Shear strain between [001] and [110] required for a given minimum direct gap in ZnS (zinc blende)

The shear strain between [001] and [110] at which ZnS (zinc blende) attains a minimum direct gap of 2.010 eV, within 0.006 eV, is sought through calculations with PBEsol in the unnamed code. Results are available solely for 0, +1.2, +2.4 and +3.6 %.

Run one, at 0 %, gives 2.086 eV.

The next run uses +2.4 % and gives 2.013 eV. It lies on the only remaining side, because the first run, at an extreme setting, was too high.

As this lies within the tolerance, no further runs are needed. The search took two runs.